The question is at which biaxial strain in the (110) plane the mean nearest-neighbour distance of Ni (fcc) equals 2.4321 Å, to within 0.0010 Å. It is answered by OFR2 calculations carried out in VASP. Runs are available only at the following settings: 0, +0.5, +1 and +1.5 %.

At 0 %, the calculated value is 2.4490 Å. The initial run, at the outermost available setting, gave a value that is too high. One side of the range is left. +0.5 % is tried next and yields 2.4404 Å. A straight line through the two most recent results crosses the target at approximately +0.98 %. Calculated at +1 %: 2.4323 Å. The search is terminated: the tolerance is satisfied after three runs.